### Crystals of space group P422: selection by volume per atom

Calculations with PBE in VASP are made for one candidate at a time to find which of 10 crystals of space group P422 has a volume per atom of 10.48 Å³ to within 0.80 Å³. The mean atomic mass is already known for all candidates and is listed as follows.

```
candidate   mean atomic mass (u)
NbSbTe8                    123.5
TaNbTe8                    129.5
ZrVS8                       39.9
TaNbSe8                     90.6
HfWTe8                     138.3
ZrWSe8                      90.7
ZrHfTi2O8                   41.1
CaAl4PbS8                   43.7
BaAl4PbTe8                 105.2
Al8Co2NiPt                  49.0
```

Earlier results for crystals of space group P422 show that those with a higher mean atomic mass mostly have a larger volume per atom. This guides the choice of candidates.

HfWTe8 is calculated first and gives 30.60 Å³.

The value exceeds the target. Next is ZrHfTi2O8, which has a lower mean atomic mass (41.1 u). Result: 10.67 Å³.

This crystal meets the target, and no further candidates need to be checked.